## Tuning the band gap of BeTe (zinc blende) by share of Be replaced by Mg

Which share of Be replaced by Mg gives BeTe (zinc blende) a band gap of 2.95 eV, within 0.04 eV? Runs with PBEsol in GPAW are used to find it. The structures used here come from an earlier relaxation with r2SCAN. Runs are available only at 0, 25, 75 and 100 %.

Starting at 25 %, the calculation gives 2.24 eV. The result is too low. To learn the direction, a second run is made at 0 %. It gives 2.95 eV. The target of 2.95 eV is reached within the tolerance. The search ends here after two runs.